In search of the right shear strain between [1-100] and [11-20]: the minimum direct gap of Ga5InP6 (P3m1)

The aim here is to find the shear strain between [1-100] and [11-20] at which Ga5InP6 (P3m1) attains a minimum direct gap of 0.78 eV, to within 0.01 eV. The answer comes from calculations with PBEsol, run in VASP 6.6.1. Within this study, a crystal can be computed at 0, +1.8, +3.6 and +5.4 % only.

The search begins at 0 %, where the result is 0.85 eV. With the extreme setting of the first run giving too high a result, every remaining candidate lay on a single side of it. Of these, +3.6 % was tried next, and the calculation returned 0.70 eV. A straight line through the previous two results meets the target at approximately +1.7 %. Running at the nearest available setting, +1.8 %, gives 0.78 eV. That meets the target: at +1.8 %, the value is 0.78 eV, and the search ends after three runs.